To pin down the thickness of a film with (110) faces at which ZnTe (zinc blende) had a minimum direct gap of 2.58 eV, within 0.04 eV, a series of PBE runs was made in GPAW. The structures used here had first been relaxed with PBEsol. Only a fixed set of settings was available for the simulations: 4.3, 8.6, 13 and 17.3 Å.

At 17.3 Å, the starting point, the result was 1.69 eV. The first run had used the setting at one end of the range, and its value came out too low. That left only settings on one side, so the next run used 8.6 Å, which gave 1.97 eV. The result moved toward the target without reaching it, so the search continued to 4.3 Å, which gave 2.58 eV. The value was within the tolerance of the target, which ended the search after three runs.